# Setting the electron affinity of TiO2 (I4_1/amd) by thickness of a film with (001) faces

For TiO2 (I4_1/amd), the thickness of a film with (001) faces is sought that brings the electron affinity to 4.173 eV, within 0.007 eV, using HSE06 calculations in the unnamed code. Before these calculations, all structures had been relaxed with PBEsol. No setting other than 7.2, 9.6, 11.9 and 14.3 Å can be run.

Run one, at 11.9 Å: 4.287 eV. One run cannot show the direction for a value above the target. A run at 14.3 Å is added and gives 4.307 eV. That moved away from the target, so the search turns to 7.2 Å on the other side, which gives 4.173 eV. The value falls within the tolerance, and no further runs are needed.